### Target in-plane stress of MnAlCo2 (Heusler) and the biaxial strain in the (001) plane that yields it

Using GPAW 26.7.0 with PBEsol, we locate the biaxial strain in the (001) plane at which MnAlCo2 (Heusler) reaches an in-plane stress of 2.0 GPa to within 0.4 GPa. The available settings are limited to -1.5, -0.75, +0.75 and +1.5 %.

We start at −0.75 % and obtain −1.9 GPa. We know that more stretching needs more tensile stress. As the present value is too low, the search continues with +1.5 % and obtains 4.0 GPa. The last two runs define a straight line that meets the target at about +0.74 %. We therefore calculate at +0.75 %, the nearest option, which gives 1.9 GPa. This lies within the tolerance of the target, and the search ends here.